**Which of the crystals that contain nickel reaches the wanted volume per atom?**

This report follows a search among 12 crystals that contain nickel. The target is a volume per atom of 9.64 Å³ within 0.40 Å³, and we calculate each candidate with PBE in VASP.

We already know the mean atomic mass of all candidates, as the following table shows.

```
candidate             mean atomic mass (u)
Ga2Cd3Fe2Ni3 (Cmcm)                  76.44
Ba3Ga4Ni4 (I-43m)                    84.15
Fe2CoNi3Pt2 (C2/m)                   92.11
Fe3Co4Ni2Si3 (P-3m1)                 50.41
Nd2NiB10 (Pbam)                      35.02
LaNiSi2 (Cmcm)                       63.44
FeNi9Pt2 (P4/mmm)                    81.19
Sr2NiPd2Bi4 (I4/mmm)                142.52
Lu3Ni11C4 (P6/mmm)                   67.70
Fe2Co3Ni2Pt (R3m)                    75.12
MnNi (R-3m)                          56.82
Al2Ni21B6 (Fm-3m)                    46.60
```

The search relies on earlier results for crystals that contain nickel, in which a higher mean atomic mass mostly comes with a larger volume per atom.

For MnNi, the first candidate, we get 10.82 Å³. To bring the value down, we take Fe3Co4Ni2Si3, a crystal with a lower mean atomic mass of 50.41 u. The result is 11.13 Å³. Fe3Co4Ni2Si3 does not follow the rule of thumb: its result moves away from the target. Other factors besides mean atomic mass play a part, and we keep searching. We are above the target and move to a lower mean atomic mass: Al2Ni21B6, at 46.60 u, yields 9.82 Å³. The result identifies this crystal as the one sought, which completes the search.